### Finding a crystal with a chosen electron affinity among films that contain germanium

Question: which of 12 films that contain germanium has an electron affinity of 4.099 eV, within 0.030 eV? The electron affinity is calculated one candidate at a time with PBEsol in GPAW.

From earlier calculations, the mean nearest-neighbour distance of each candidate is known:

```
candidate          crystal structure    film  mean nearest-neighbour distance (Å)
Ge2SiN4(010)                  P2_1/m   4.6 Å                                 1.75
Ti2Pt2SiGe(11-20)                R3m   8.3 Å                                 2.47
Ge2SeS(010)                       Cm   5.8 Å                                 2.40
GeSe2(010)                      Fdd2  21.6 Å                                 2.38
Si2GeSnC2(11-20)                P3m1   7.0 Å                                 1.98
GeSnSeS(110)                  Pmc2_1  11.7 Å                                 2.50
GeSn2C(11-20)                    R3m   5.8 Å                                 2.19
GeSnTeS(11-20)                   R3m   4.2 Å                                 2.56
Si2GeC(010)                       Cm   6.8 Å                                 1.98
Ga2GeS(110)                    I-42d   7.9 Å                                 2.41
LiGaGe(11-20)                 P6_3mc   4.2 Å                                 2.54
Ge2TeSe(11-20)                   R3m   4.1 Å                                 2.62
```

For films that contain germanium, earlier results link mean nearest-neighbour distance and electron affinity: where the mean nearest-neighbour distance is larger, the electron affinity is mostly smaller. This sets the order of the search.

Run 1, Si2GeC(010): 4.713 eV. Too high. GeSe2(010), whose mean nearest-neighbour distance is 2.38 Å, is larger in mean nearest-neighbour distance and gives 4.483 eV. Too high, so a crystal with a larger mean nearest-neighbour distance is next: Ge2TeSe(11-20) (mean nearest-neighbour distance 2.62 Å). It gives 4.082 eV. This crystal matches the target within the tolerance, which ends the search after three runs.